For La2AlFeO6 (C2/m), the biaxial strain in the (001) plane yielding a mean nearest-neighbour distance of 2.042 Å to within 0.001 Å is sought. PBE calculations with Quantum ESPRESSO 7.5 are used for this purpose. The accessible settings were limited to -1.2, 0, +1.2 and +2.4 %, and no intermediate values were considered.

The search is started at 0 %, where 2.032 Å is obtained. The value obtained so far was too low. Since stretching a crystal usually moves its atoms apart, the search was moved to +1.2 %, where 2.042 Å was obtained. This result is within the tolerance, so the search was concluded.